# Searching among sheets that contain selenium for a given electron affinity

This section searches 11 sheets that contain selenium for an electron affinity of 5.60 eV, with a tolerance of 0.07 eV. The electron affinity is calculated for each candidate in turn, with LDA in SIESTA 5.4.2. The geometries come from an earlier relaxation with PBE+D3(BJ). For each candidate, the band gap is already known from earlier calculations:

```
candidate          form  band gap (eV)
Mo3Se2S4   single layer            1.7
ZrSe2          4 layers            0.2
SnSe2      single layer            0.7
AlAuSe2        4 layers            0.4
WMoSe4         3 layers            1.0
TiSnSe4        2 layers            0.0
Re3Se4Cl       2 layers            1.1
HfPtSe4        2 layers            0.4
In4Se3S    single layer            1.7
GaSe       single layer            2.0
WSe2       single layer            1.7
```

For sheets that contain selenium, earlier results suggest that the electron affinity is mostly smaller where the band gap is larger. The choice of candidates follows this trend. The search starts with SnSe2, whose electron affinity comes out as 5.50 eV. That is too low, so a crystal with a smaller band gap comes next: AlAuSe2, whose band gap is 0.4 eV. It gives 4.53 eV. The result for AlAuSe2 moved away from the target, against the rule of thumb, so the band gap is not all that counts. The search continues. To bring the value up, a crystal with a smaller band gap is chosen: TiSnSe4, at 0.0 eV. It gives 5.63 eV. With this result the target is met, and the search among the crystals is complete.